The question addressed here is which strain along [100] under uniaxial stress brings the volume per atom of Nb3ZnNi (I4mm) to 16.04 Å³, to within 0.01 Å³, and it is answered by a series of PBE calculations with VASP 6.6.1. The setup permits computations at -1.6, -0.8, 0, +0.8 and +1.6 %, and no further settings are included in the series.

The first run, at 0 %, gives 15.98 Å³.

As the current result is too low and stretching a crystal usually gives it more volume, the search continues on the side this indicates, with +1.6 %. That run gives 16.04 Å³.

Since this falls inside the tolerance, the search ends, after two runs in total.